### Search over biaxial strain in the (001) plane for a prescribed band gap of ZnSnAs2 (I-42d)

To identify the biaxial strain in the (001) plane giving a band gap of 0.227 eV (tolerance 0.006 eV) for ZnSnAs2 (I-42d), we performed rSCAN calculations in VASP at several settings. The structures employed here were taken from earlier relaxations performed with HSE06. Runs are available at -1, -0.5, 0, +0.5 and +1 % and at no other settings.

The first run, at 0 %, gives 0.278 eV. The value exceeds the target. To establish the direction of change, we ran a second calculation at -1 %, which yields 0.298 eV. This moves away from the target. Going in the opposite direction to +0.5 % yields 0.223 eV. This meets the target within the tolerance, and the search is therefore complete.